Selecting from crystals that contain indium by minimum direct gap

Goal: among 12 crystals that contain indium, a crystal with a minimum direct gap of 1.05 eV (within 0.09 eV). Each candidate was run singly with rSCAN in VASP. Geometry: relaxed with r2SCAN prior to the calculations recorded here.

Before the runs, the mean atomic mass of all candidates was available, as follows.

```
candidate          mean atomic mass (u)
In2O3 (Pnma)                      55.53
KInBr2 (P-3m1)                    78.43
Sc6GaInN8 (C2)                    35.40
YScInN3 (Imm2)                    48.45
InBN2 (R3m)                       38.41
In2AsP (I-42d)                    83.88
AlInAsP (R3m)                     61.92
ScAl2InO6 (R3)                    30.97
Al2In3As3P2 (R3m)                 68.51
ScAl2In3N6 (C2)                   43.95
AlInAg2Te4 (I-4)                 108.49
ScIn3Bi2N6 (C2)                   74.28
```

Earlier results for crystals that contain indium showed that those with a higher mean atomic mass mostly had a smaller minimum direct gap. This guided the choice of candidates.

1. The first crystal calculated was InBN2, with a result of 1.17 eV.
2. To bring the value down toward the target, a higher mean atomic mass was tried: ScAl2In3N6, at 43.95 u, which gave 2.50 eV.
3. Against the rule of thumb, the value for ScAl2In3N6 moved further from the target. So the mean atomic mass was not the only factor, and the search continued. Since the value was too high, the next candidate needed a higher mean atomic mass. ScIn3Bi2N6, at 74.28 u, was run and gave 0.79 eV.
4. The last two results, joined by a straight line, placed the target near a mean atomic mass of 69.67 u. The nearest candidate left, Al2In3As3P2 at 68.51 u, was run next and gave 1.04 eV.

The value fell within the tolerance, so the search ended with this crystal.